Finding the biaxial strain in the (010) plane at which BaCaAl7Ga (P2) reached the mean nearest-neighbour distance we wanted

We wanted to find the biaxial strain in the (010) plane at which BaCaAl7Ga (P2) had a mean nearest-neighbour distance of 2.784 Å, give or take 0.002 Å. For that we ran SevenNet-l3i5 in SevenNet 0.13.0. Only the settings -2, -1, 0, +1 and +2 % are admissible for the calculations.

The first run, at +1 %, gave 2.814 Å. Since stretching a crystal usually moves its atoms apart, and our value was too high, we went to -1 % next. It came out at 2.784 Å. That landed within the tolerance, which ended the search.